The question is which of 15 crystals of four elements reaches an effective electron mass of 0.36 mₑ, with a tolerance of 0.04 mₑ. Candidates are calculated individually with PBEsol in Quantum ESPRESSO.

The table lists the minimum direct gap of each candidate, taken from earlier calculations.

```
candidate          minimum direct gap (eV)
WSiSn2O8 (R3m)                        2.07
CaMoPb2O6 (Fm-3m)                     1.76
Al4SbAs2P (P-42m)                     0.53
KLaC2O6 (Pmn2_1)                      3.95
Sr3HfSnO7 (I4mm)                      3.43
YSc3In2N6 (C2/m)                      0.66
Zr2TiSiO8 (C2/m)                      1.52
ScAlIn4N6 (P3m1)                      0.67
Mg4ZrHfO8 (C2/m)                      4.10
ScGaSi2O7 (C2)                        4.18
HfSiGe2O8 (Cmmm)                      2.31
CsRbGe2Cl6 (Pm)                       3.64
AlIn2AsP2 (Imm2)                      0.97
YSc3In2N6 (Amm2)                      0.84
Al2GaInO6 (P-6m2)                     2.09
```

The choice is guided by earlier results for crystals of four elements: a larger effective electron mass is mostly found where the minimum direct gap is larger.

Starting with ScGaSi2O7, the result is 0.63 mₑ. Since the value is above the target, a crystal with a smaller minimum direct gap is chosen next. This is Sr3HfSnO7 (3.43 eV), which gives 0.44 mₑ. The value exceeds the target, so the search moves to a smaller minimum direct gap. HfSiGe2O8, at 2.31 eV, gives 0.34 mₑ. The value falls inside the tolerance. This is the crystal the search was for.